The question addressed here is which strain along [100] under uniaxial stress gives Hf4CN3 (Cmmm) a transverse strain of -0.310 %, with a tolerance of 0.080 %. The answer is obtained from PET-MAD-S 1.6 calculations in UPET. Runs can be carried out at -3, -1.5, +1.5 and +3 % only.

At -1.5 %, the starting point, the calculation returns 0.400 %.

The present value is too high. As a crystal that is stretched in one direction usually shrinks across it, the appropriate next setting is +3 %. The calculation at this setting gives -0.722 %.

A linear estimate based on the last two results places the target near +1.3 %. The run is made at the closest available setting, +1.5 %, and yields -0.366 %.

This is sufficiently close to -0.310 %, and the search concludes at this point.